**Search among crystals with the rock-salt structure for a target maximum zone-centre phonon frequency without LO shift**

The aim was to find, among 16 crystals with the rock-salt structure, one whose maximum zone-centre phonon frequency without LO shift is 42.31 cm⁻¹ to within 10.00 cm⁻¹. I used SevenNet-l3i5 in SevenNet 0.13.0 and calculated one candidate at a time.

The table below lists the volume per atom of each candidate, taken from earlier calculations.

```
candidate,volume per atom (Å³)
ThS,23.4
CdO,13.7
SmO,15.3
CeN,16.1
GaN,9.8
AlN,8.4
InSb,29.0
InN,13.1
LaTe,34.2
LaP,27.6
ThTe,31.6
WC,10.6
AlP,15.9
GdN,15.5
TaSi,17.0
PbSe,30.1
```

I relied on a trend seen in earlier results for crystals with the rock-salt structure: where the volume per atom is larger, the maximum zone-centre phonon frequency without LO shift mostly falls. I started with GdN, which gives 203.23 cm⁻¹. Too high, so I looked for a larger volume per atom and took InSb (29.0 Å³). The result is 38.74 cm⁻¹. This crystal is the one I was looking for.